## Screening crystals that contain molybdenum for a target Young's modulus

Of 10 crystals that contain molybdenum, the aim was to identify one with a Young's modulus of 217.33 GPa, to within 20.00 GPa. The Young's modulus was obtained with PBEsol in the unnamed plane-wave code, candidate by candidate. Values of the formation energy for all candidates came from earlier calculations and are shown below.

| candidate | structure | formation energy (eV/atom) |
|---|---|---|
| ZrTa2MoSi2 | Fmm2 | -0.574 |
| MoSn2 | P6_222 | 0.096 |
| HfTaMo4 | Cmmm | -0.141 |
| RuW2MoC4 | Pmm2 | -0.048 |
| WMo2C3 | P-6m2 | -0.234 |
| CoCuRhMo | I-4m2 | 0.063 |
| WMoSi3Ge | Amm2 | -0.410 |
| TiMo3N4 | P-6m2 | -0.882 |
| NbRu4Mo | C2/m | 0.158 |
| AlMo3 | Immm | -0.094 |

For crystals that contain molybdenum, a higher formation energy had mostly coincided with a lower Young's modulus in earlier results, so candidates were selected with this in mind. First, CoCuRhMo was calculated, with a result of 249.85 GPa. To bring the value down, the search moved to a higher formation energy: MoSn2, with 0.096 eV/atom, gave 202.08 GPa. This was the crystal that had been sought, and the search ended there.